Si5GeSn2 (P3m1): finding the strain along [11-20] under uniaxial stress that gives the wanted uniaxial stress

Here we look for a strain along [11-20] under uniaxial stress that brings the uniaxial stress of Si5GeSn2 (P3m1) to -0.47 GPa. The tolerance is 0.09 GPa. The runs use MACE-MPA-0 in MACE. Keep the available settings in mind. They are -1, -0.5, +0.5 and +1 %, and nothing in between.

Our first setting is -1 %. It gives -0.88 GPa. The last value was too low. Since more stretching needs more tensile stress, the right move is toward +0.5 %. The result there is 0.43 GPa.

Draw a straight line through the last two results. It hits the target near -0.53 %. We run at -0.5 %, the closest setting we have, and get -0.44 GPa. This is close enough to the target of -0.47 GPa, and we stop after three runs.